A minimum direct gap of 2.49 eV, within 0.09 eV, is the target for a search among 12 crystals that contain gallium. The calculations use PBEsol in Quantum ESPRESSO, one candidate after another. Earlier calculations give the volume per atom of each candidate:

| candidate | structure | volume per atom (Å³) |
|---|---|---|
| Sc3GaN4 | C2/m | 10.755 |
| GaAgO2 | R3m | 13.234 |
| Al2GaAsP2 | Cm | 21.128 |
| Ga3InP4 | P-4m2 | 21.319 |
| AlGa4Sb5 | I-4 | 28.541 |
| ScGa2InN4 | Pm | 13.005 |
| Ga2InBN4 | Pm | 10.801 |
| GaIn4AsP4 | Cm | 24.715 |
| MgAlGa3CdO8 | R3m | 10.752 |
| AlGaSe3 | Cm | 21.997 |
| GaHO2 | Pnma | 8.145 |
| GaBAs2 | Cm | 17.899 |

Earlier results for crystals that contain gallium show that those with a larger volume per atom mostly have a smaller minimum direct gap. This guides the choice among the candidates.

Starting with Ga3InP4, the result is 1.28 eV.

To raise the result, a crystal with a smaller volume per atom is taken: ScGa2InN4 (13.005 Å³). Its result is 1.32 eV.

Since the value lies below the target, GaHO2 is chosen next for its smaller volume per atom of 8.145 Å³. It yields 3.63 eV.

Drawing a straight line through the last two results gives a volume per atom of about 10.543 Å³. MgAlGa3CdO8, with 10.752 Å³, lies nearest and yields 2.53 eV.

The result lies within the tolerance, so this crystal is the one sought. The search took four runs.